Which of 15 crystals that contain zinc has a minimum direct gap of 2.259 eV, within 0.100 eV? To find out, I calculated the minimum direct gap with G0W0@PBEsol in VASP for one candidate after another. All structures come from an earlier relaxation with PBEsol, and I used them as they were. Each candidate is listed below with its mean atomic mass, known in advance.

| candidate | mean atomic mass (u) |
|---|---|
| CdZnS2 (P-4m2) | 60.48 |
| Zn3CdS4 (P3m1) | 54.60 |
| Mg2ZnO3 (P-3m1) | 27.00 |
| MgZnSe2 (R-3m) | 61.91 |
| MgZnSe2 (P3m1) | 61.91 |
| Zn2TeSe (P3m1) | 84.33 |
| Zn2SiSnO6 (R3) | 37.35 |
| CdZnS2 (P3m1) | 60.48 |
| CaZnO2 (R-3m) | 34.36 |
| ZnO (rock salt) | 40.69 |
| ZnO (P4_2/mnm) | 40.69 |
| V2ZnO6 (C2/m) | 29.25 |
| CaZn2P2 (P-3m1) | 46.56 |
| CaZnCdSe3 (P3m1) | 75.80 |
| ZnSe (zinc blende) | 72.18 |

Earlier results show that, among crystals that contain zinc, a higher mean atomic mass mostly goes with a smaller minimum direct gap. This guided which candidate I tried next.

The search began with Mg2ZnO3, which gave a minimum direct gap of 5.313 eV.

The result was above the target, so the next run was ZnSe, with its higher mean atomic mass of 72.18 u. It gave 2.319 eV.

That matches the target of 2.259 eV within the tolerance, which makes this crystal the one sought. The search took two runs.